For TiAlWC (P-6m2), the strain along [1-100] under uniaxial stress is varied until the density reaches 8.447 g/cm³, within 0.004 g/cm³. Each value comes from r2SCAN in VASP. The calculations can be run at -1, -0.5, 0, +0.5 and +1 % and at no other settings.

A first run at +1 % yields 8.361 g/cm³. The value so far is too low. Since stretching a crystal usually lowers its density, the next setting is 0 %, which gives 8.404 g/cm³. A straight line through the two latest runs hits the target near -1.00 %, so the next run is at -1 %. It gives 8.447 g/cm³. This matches the target of 8.447 g/cm³ within tolerance. The search stops after three runs.

The following table gives every run from this page in the order it was made.

```
strain (%),density (g/cm³)
1,8.361
0,8.404
-1,8.447
```